Target electron affinity within single layers that contain selenium

The question is which of 10 single layers that contain selenium has an electron affinity of 5.70 eV, within 0.05 eV. The electron affinity is calculated for one candidate at a time with PBE+D3(BJ) in VASP.

Earlier calculations provide the band gap for all candidates. The table gives them.

```
candidate  band gap (eV)
Al2SeS             2.069
HfPtSe4            0.616
ZrSn3Se8           0.233
ZnCd3Se4           2.049
Hf2SeS3            0.831
Hf3TiSe7S          0.374
ZrHf4Se10          0.472
Mo3Se2S4           1.691
CdSbSe3            0.895
GaIn3Se3S          1.658
```

For single layers that contain selenium, the band gap and the electron affinity tend to move in opposite directions. A larger band gap usually means a smaller electron affinity. The search uses this pattern.

Candidate one is GaIn3Se3S. The calculated value is 4.36 eV. This is below the target. The next candidate should have a smaller band gap. The choice is ZrSn3Se8 (0.233 eV), which gives 5.70 eV. This crystal is the one that was looked for.